### The pressure that gives Li3P (P6_3/mmc) a chosen band gap

For Li3P (P6_3/mmc), the band gap depends on pressure. The aim is a value of 0.53 eV, within 0.03 eV. The calculations are done with LDA in GPAW 26.7.0. Before these calculations, the structures were relaxed. The method for that step was r2SCAN. The settings at which a calculation may be performed are restricted to 0, 3, 6, 9 and 12 GPa.

Start at 0 GPa. The result is 0.97 eV. The first run used a setting at one end of the range. Its result was too high. Only settings on one side remain. The next run uses 3 GPa. It gives 0.78 eV. A linear estimate puts the target near 6.9 GPa. The nearest setting available is 6 GPa. There the result is 0.63 eV. A linear estimate from the last two runs points to about 8.0 GPa. The run at 9 GPa is the nearest possible. Its value is 0.52 eV. This result is within the tolerance. In total the search used four runs.